One candidate at a time, the elastic constant C11 of 15 crystals of space group Fm-3m is calculated with PBEsol in GPAW until one comes to 123.52 GPa, within 10.00 GPa. The formation energy of each candidate is known from previous calculations:

```
candidate  formation energy (eV/atom)
Ca2NbAlO6                       −3.04
Li3Bi                           −0.57
Li3Zn                           −0.07
Sr2NbAlO6                       −3.10
LiAg7                           −0.07
Cs2PtI6                         −1.05
Li3In                           −0.26
CaMnF6                          −2.93
HfTiCl6                         −1.63
Sr2CaMoO6                       −2.68
Cs2NiF6                         −2.24
Li3Ge                           −0.33
Y6GaInC2                        −0.56
Rb2SnCl6                        −1.57
Sr2InPO6                        −2.36
```

Trend from earlier results, limited to crystals of space group Fm-3m: higher formation energy, mostly lower elastic constant C11. Candidates are picked accordingly.

The first candidate is Sr2InPO6, with a calculated elastic constant C11 of 309.05 GPa.

Too high. The next choice is Li3Bi, whose formation energy is higher at −0.57 eV/atom. It yields 41.64 GPa.

The straight line through the last two results reaches the target at a formation energy of about −1.12 eV/atom, and Cs2PtI6 (−1.05 eV/atom) is closest among those left. It gives 16.59 GPa.

The result for Cs2PtI6 moved away from the target, against the rule of thumb. Formation energy alone does not decide the outcome. The search continues. To bring the value up, HfTiCl6 is taken next, with a lower formation energy of −1.63 eV/atom. It gives 117.66 GPa.

This is the crystal sought, and the search ends.